### Finding the biaxial strain in the (0001) plane that gives Zn2SiSnO6 (R3) a chosen density

Which biaxial strain in the (0001) plane gives Zn2SiSnO6 (R3) a density of 6.232 g/cm³, within 0.020 g/cm³? We find out by calculation with r2SCAN in the unnamed code. Only the settings -2.4, -1.2, 0, +1.2 and +2.4 % are open to us.

The first run, at 0 %, gives 6.122 g/cm³.

So far the value is too low. We know that stretching a crystal usually lowers its density. The search therefore moves to -1.2 %. The result is 6.219 g/cm³.

This meets the target within the tolerance. The search took two runs.